This section describes a search among 17 crystals that contain iodine for one whose formation energy equals 1.546 eV/atom, within 0.030 eV/atom. Each candidate is calculated individually with rev-vdW-DF2 in VASP 6.6.1. The mean nearest-neighbour distance of each candidate is known from earlier calculations and is listed below.

```
candidate  structure  mean nearest-neighbour distance (Å)
ScInBiI        P-6m2                                 2.96
Cr2SbIBr2       Pmm2                                 2.59
IN2O            R-3m                                 2.02
FeCuI4          P2/m                                 2.74
GaInSbI         P3m1                                 2.90
NiPbI4          C2/m                                 2.86
SiPI            P3m1                                 2.54
CdGe2I6        P-3m1                                 3.02
FeCoPI          Pmm2                                 2.25
CrCuIN           R3m                                 2.13
GeSnPI        Pmn2_1                                 2.65
CrFeI4            Cm                                 2.79
SnI2            Pnma                                 3.05
SnPbI4          P2/m                                 3.21
FeNiI4          C2/m                                 2.75
W4As4IBr3         Pm                                 2.60
Ag2PbPI         P3m1                                 2.68
```

For crystals that contain iodine, previous results indicate that the formation energy is mostly lower where the mean nearest-neighbour distance is larger. The next candidate is chosen on this basis. The first candidate is GeSnPI, whose formation energy comes out as -0.300 eV/atom. This is too low, so a crystal with a smaller mean nearest-neighbour distance is chosen next: IN2O, with a mean nearest-neighbour distance of 2.02 Å. It gives 1.558 eV/atom. This crystal is therefore the one sought, and the search ends after two runs.